Question: at which pressure does the mean nearest-neighbour distance of Y2CdSe4 (P3m1) reach 2.6363 Å, within 0.0010 Å? Answered with PBEsol calculations in VASP. The available settings are 0, 0.5, 1 and 1.5 GPa, and no runs can be made at other values.

Initial setting 1.5 GPa gives 2.6157 Å.

So far the result is too low. Because pressure usually brings the atoms closer together, the search moves to 0.5 GPa. The result there is 2.6294 Å.

On a straight line through the last two runs, the target falls at about 0.00 GPa. The run at 0 GPa, closest to that, gives 2.6367 Å.

That is near enough to 2.6363 Å, so the search ends after three runs.